Here the search runs over 12 films with (10-10) faces: the aim is a surface energy of 2.882 J/m², within 0.100 J/m², and each candidate is calculated on its own with PET-MAD-S 1.6 in UPET 0.3.1. The mean nearest-neighbour distance of every candidate is known from earlier calculations and is listed here.

| candidate | crystal structure | film | mean nearest-neighbour distance (Å) |
|---|---|---|---|
| TiNbAl2Ru4(10-10) | R-3m | 5.0 Å | 2.4902 |
| AlCd(10-10) | R-3m | 5.1 Å | 2.7395 |
| Pd2Si(10-10) | P-62m | 5.6 Å | 2.3898 |
| InBi(10-10) | NiAs type | 7.2 Å | 3.0476 |
| AlW2N(10-10) | P6_3/mmc | 12.3 Å | 2.2327 |
| Ga3As2P(10-10) | P6_3mc | 6.8 Å | 2.3633 |
| CuPtSn2(10-10) | P-3m1 | 10.6 Å | 2.6329 |
| CuPt(10-10) | R-3m | 4.7 Å | 2.5096 |
| Al2In(10-10) | CdI2 type | 8.0 Å | 2.7713 |
| TaN(10-10) | P-62m | 16.5 Å | 2.0819 |
| Al5W(10-10) | P6_322 | 4.3 Å | 2.6112 |
| TaNbC2(10-10) | R-3m | 4.5 Å | 2.0518 |

Earlier results for films with (10-10) faces show that those with a larger mean nearest-neighbour distance mostly have a lower surface energy, which helps to guide the choice. First up is CuPt(10-10): its surface energy comes out at 2.090 J/m². The last result is too low. Going to a smaller mean nearest-neighbour distance means Ga3As2P(10-10), with 2.3633 Å, and its result is 0.619 J/m². Here the rule of thumb fails: the value for Ga3As2P(10-10) moves away from the target, so the mean nearest-neighbour distance cannot be all that matters. The search carries on. To bring the value up, the next choice has a smaller mean nearest-neighbour distance: TaNbC2(10-10), at 2.0518 Å, giving 3.801 J/m². A linear estimate from the two latest results places the target at about 2.1418 Å in mean nearest-neighbour distance. TaN(10-10), at 2.0819 Å, is the closest remaining candidate, giving 2.864 J/m². This is the crystal being sought, so the search ends here.